A screen of sheets that contain germanium by band gap

Among 13 sheets that contain germanium, one was sought with a band gap of 1.2 eV, within 0.1 eV. The r2SCAN+D3(BJ) calculations, run in VASP, took one candidate at a time.

Earlier calculations had already given the mean nearest-neighbour distance of each candidate, as listed below.

| candidate | form | mean nearest-neighbour distance (Å) |
|---|---|---|
| GeSeS | 2 layers | 2.46 |
| Si3GeC2O4 | single layer | 1.72 |
| Ge3Sb2O9 | single layer | 1.77 |
| GeSnSe3S | 2 layers | 2.54 |
| GeSnSe4 | single layer | 2.60 |
| GeP | single layer | 2.33 |
| Ge2CO2 | single layer | 1.83 |
| GeTeSe | 2 layers | 2.65 |
| GeSn3Se8 | single layer | 2.65 |
| GeAs | 2 layers | 2.44 |
| GeSn2Te4Se2 | single layer | 2.76 |
| ZnGeCl6 | single layer | 2.33 |
| GeSnBi4Te8 | 2 layers | 3.02 |

Earlier results for sheets that contain germanium showed that those with a larger mean nearest-neighbour distance mostly had a smaller band gap, and this guided the choice.

First came Ge2CO2, and its band gap turned out to be 2.2 eV.

Too high, and the search moved to a larger mean nearest-neighbour distance, choosing GeP (2.33 Å), which gave 2.0 eV.

The value was too high, pointing to a larger mean nearest-neighbour distance. The next candidate, GeSnSe3S with 2.54 Å, gave 0.4 eV.

Joining the last two results with a straight line suggested a mean nearest-neighbour distance near 2.44 Å. GeAs, at 2.44 Å, was the nearest remaining choice and gave 1.2 eV.

With that result, the search had found its crystal after four runs.